**Dependence of the formation energy of InCuSe2 (I-42d) on share of Se replaced by S**

The share of Se replaced by S required for the formation energy of InCuSe2 (I-42d) to reach -0.625 eV/atom, within a tolerance of 0.008 eV/atom, is located by a series of r2SCAN+D3(BJ) runs in the unnamed code. Runs could be performed at 0, 25, 50, 75 and 100 % only.

A value of -0.535 eV/atom results from the initial calculation at 0 %. The value from the first run at an extreme setting was found to be too high, which left settings on one side only. 25 % was taken next and gave -0.572 eV/atom. A straight line through the last two runs reaches the target at about 61 %. The nearest available setting, 50 %, gives -0.611 eV/atom. Proceeding further in the same direction, a calculation at 75 % is performed and gives -0.649 eV/atom. No setting meets the tolerance. The neighbouring settings 50 % and 75 % give results either side of the target of -0.625 eV/atom, but neither lies close enough. The nearer is 50 %, with -0.611 eV/atom, and a straight line between the two results reaches -0.625 eV/atom at about 59 %.